# Adjusting strain along [11-20] under uniaxial stress to reach a chosen volume per atom in AlCuAg2 (P3m1)

The question addressed is which strain along [11-20] under uniaxial stress gives AlCuAg2 (P3m1) a volume per atom of 14.94 Å³ to within 0.01 Å³. The answer comes from a series of PBEsol calculations in VASP. The available settings are -1.6, -0.8, 0, +0.8 and +1.6 %, and runs at any other setting are not possible.

The initial run is made at 0 % and returns 15.03 Å³. The latest result is too high. The next setting is taken from the side indicated by the fact that stretching a crystal usually gives it more volume, so the search proceeds to -0.8 %, where the value is 14.99 Å³.

The linear estimate from the last two runs is about -1.80 %. Taking the nearest available setting, -1.6 %, the calculation gives 14.94 Å³. Since the result falls inside the tolerance, the search is complete after three runs.